**Finding the biaxial strain in the (100) plane that gives TiPt3Se8 (C2/m) a chosen in-plane stress**

For TiPt3Se8 (C2/m), what biaxial strain in the (100) plane gives an in-plane stress of 3.4 GPa within 0.3 GPa? Calculations with r2SCAN+D3(BJ), done in VASP, will tell us. The calculations can only be run at the following settings: -2.4, -1.2, +1.2 and +2.4 %.

To start, we try +1.2 %, which gives 1.6 GPa. The result so far is too low. Since more stretching needs more tensile stress, the next setting should lie on the side that corrects this, so we ran +2.4 %, which gave 3.3 GPa. That is close enough to the target of 3.4 GPa, and no further runs were needed. In total the search took two runs.